One candidate at a time, WC calculations in SIESTA give the effective electron mass of 11 crystals of space group Amm2, with the aim of reaching 0.138 mₑ within 0.020 mₑ.

For each candidate, the band gap is already known from earlier calculations and is given below.

```
candidate,band gap (eV)
KMg2Zn2AsO3,0.653
KMg3ZnAsO3,0.993
KMgZn3AsO3,0.600
BaCaZr2O6,3.240
HfTiPb2O6,2.583
CaZn3O4,1.321
MgCd3S4,1.550
BaSrZr2O6,3.126
MgZn3O4,1.380
Na5LiS6,0.466
Ta3VO10,1.931
```

In earlier results for crystals of space group Amm2, a larger effective electron mass is mostly found together with a larger band gap. This helps in picking the next candidate.

For the first candidate, CaZn3O4, the calculated effective electron mass is 0.236 mₑ. The result is too high. Turning to a smaller band gap, the next candidate is KMg3ZnAsO3 (0.993 eV), which gives 0.128 mₑ. With this, the search has found the crystal it was looking for after two runs.